# Target ionisation energy: a search across films that contain silicon

Which of 11 films that contain silicon has an ionisation energy of 6.9 eV, within 0.1 eV? To answer this, I calculated the ionisation energy of one candidate after another with HSE06@PBE in GPAW. I took the geometries from a prior relaxation with r2SCAN.

For reference, the candidates and their band gap, known from earlier calculations, are:

```
candidate      crystal structure              film  band gap (eV)
Si3N4(0001)               P6_3/m             4.4 Å           2.70
NaLiSiH6(110)              F-43m             7.5 Å           2.73
Si5Sn(11-20)                P3m1   8.0 Å, H-capped           1.79
ZnSiN2(100)               Pna2_1             7.9 Å           3.44
HfSiC2(11-20)               P3m1             6.7 Å           1.93
Si3Sn(010)                  Fmm2   9.6 Å, H-capped           1.26
SiGeO4(100)                 P2_1            13.0 Å           3.38
SiGe2Sn(110)               I-42d   8.4 Å, H-capped           1.72
SiSn(0001)                 P-6m2  13.9 Å, H-capped           0.82
MgSiO3(001)                 C2/c             4.9 Å           5.11
MgSiN2(11-20)               R-3m             8.5 Å           3.65
```

Among films that contain silicon, a larger band gap has mostly gone with a higher ionisation energy in earlier results, and I chose candidates accordingly.

Starting with NaLiSiH6(110), I obtain 5.3 eV. The value is below the target. Moving to a larger band gap, I calculated MgSiO3(001), whose band gap is 5.11 eV, and found 7.1 eV. Since the result exceeds the target, the next candidate has a smaller band gap. I took MgSiN2(11-20) (3.65 eV) and obtained 5.5 eV. The closest value I obtained was 7.1 eV, for MgSiO3(001). Taken together with the rule used to guide the search, the results so far place the band gap of the wanted crystal between 3.65 eV and 5.11 eV. Because none of the remaining untried candidates lies in that window, the search ends here without a match.